Target: a volume per atom of 22.21 Å³ for Al4GaIn2P7 (Imm2), within 0.02 Å³, reached by adjusting the biaxial strain in the (001) plane. Each run is a MACE-MPA-0 calculation in MACE 0.3.16. Only the settings -1, -0.5, 0, +0.5 and +1 % can be used for runs.

A first run at 0 % gives 22.31 Å³. So far the result is too high. It is known that stretching a crystal usually gives it more volume. The next setting was therefore −1 %, which gave 22.11 Å³. A straight line through the two latest results meets the target at about −0.50 %. The setting −0.5 % is taken as nearest and gives 22.21 Å³. This is within the tolerance of the target, and the search ends.